A Debye temperature to order: picking from crystals that contain lithium

Which of 11 crystals that contain lithium has a Debye temperature of 297.92 K, within 10.00 K? To find out, the Debye temperature is calculated with PET-OMat-S in UPET, one candidate at a time. Earlier calculations give the volume per atom of each candidate, as listed below.

```
candidate           volume per atom (Å³)
LiCo2O4 (spinel)                    9.27
NaLi6Sc (R-3m)                     22.15
Li4SiGeSe6 (Cm)                    24.05
Li2CuMo2O8 (P-1)                   11.17
Li3Sb (P4/mmm)                     18.34
LiTl2Bi3Se6 (C2/m)                 28.87
LiPb (CsCl type)                   22.69
Li2FeO4 (Cmcm)                     10.90
LiInS2 (I-42d)                     23.33
Li2In (Cmcm)                       18.72
Li4Al2Ga4GeSn (Cm)                 18.82
```

A pattern from earlier results for crystals that contain lithium helps here: those whose volume per atom is larger mostly have a Debye temperature that is lower. The first candidate is LiTl2Bi3Se6, with a Debye temperature of 159.91 K. The value falls short, which calls for a smaller volume per atom. Next comes NaLi6Sc, with 22.15 Å³, and it yields 239.43 K. A straight line through the last two results puts the target at a volume per atom of about 17.21 Å³. Of the crystals left, Li3Sb comes nearest, at 18.34 Å³, and gives 304.06 K. This crystal meets the target, and the search stops here.